Looking for a volume per atom of 10.0 Å³ within 0.6 Å³ among 10 crystals that contain gallium, calculating one candidate at a time with PET-OMAD-S in UPET.

The mean atomic mass of each candidate is already known:

```
candidate           mean atomic mass (u)
Ga6BiSb5 (P-4m2)                     103
GaAlP2 (Pmmn)                         40
Sc3Ga3WO12 (R3)                       38
Mg6GaSb (Pmm2)                        42
GaAgSe2 (I-42d)                       84
Sr3Ga3SiGe2H3 (R3)                    54
Al2Ga2AsN3 (Cm)                       39
Al3GaO6 (Cm)                          25
GaInSb2N4 (P3m1)                      61
Sc2Al3GaN6 (C2/m)                     27
```

Earlier work on crystals that contain gallium suggests a rule of thumb: where the mean atomic mass is higher, the volume per atom is mostly larger too. We follow it here.

Starting with GaInSb2N4: 16.7 Å³.

Too high, so we chose Sc3Ga3WO12, with a lower mean atomic mass of 38 u. It gives 10.8 Å³.

Since the value exceeds the target, the next candidate is Sc2Al3GaN6, whose mean atomic mass is lower at 27 u. Its result is 9.5 Å³.

That matches 10.0 Å³ within the tolerance, so this is our crystal.